A band gap of 2.95 eV, within 0.10 eV, is sought among 11 crystals that contain zinc. Candidates are calculated one after another with PBEsol in SIESTA 5.4.2. The crystal structures had been relaxed with r2SCAN before these calculations. Each candidate's mean atomic mass is known beforehand, as listed below.

```
candidate	mean atomic mass (u)
ZnHg2Te3 (Imm2)	141.56
ZnSiO3 (Imm2)	28.29
Zn3As2P4 (P-43m)	52.21
Zn8Te7Se (Pmm2)	93.45
Mg5ZnO6 (P31m)	23.57
MgZn4O5 (I-4m2)	36.58
MgZn4O5 (C2/m)	36.58
Zn2SnPbSb2As2 (Ama2)	106.25
ZnCd4Se2S3 (R3m)	76.91
SrZn2Ge2 (I4/mmm)	72.73
MgZnO2 (R3m)	30.42
```

Earlier results for crystals that contain zinc show that those with a higher mean atomic mass mostly have a smaller band gap. This trend guided the choice of candidates. First, Zn3As2P4 is tried. It gives a band gap of 0.00 eV. This lies below the target. A lower mean atomic mass is needed. Mg5ZnO6 has 23.57 u and gives 2.94 eV. This crystal is therefore the one sought.